At what thickness of a hydrogen-capped film with (11-20) faces is the ionisation energy of SiGe (wurtzite) 4.56 eV, to within 0.03 eV? We find out with LDA calculations in SIESTA. The crystal structures come from an earlier relaxation with r2SCAN. Runs are possible only at 5.9, 7.9, 9.9 and 11.9 Å.

A run at 9.9 Å opens the search with 4.67 eV.

That is too high. One run does not show which way to go, so a second run follows at 7.9 Å. It gives 4.85 eV.

The value moved away from the target. We turn around and try 11.9 Å, which gives 4.55 eV.

The result is close enough to the target of 4.56 eV. The search stops here.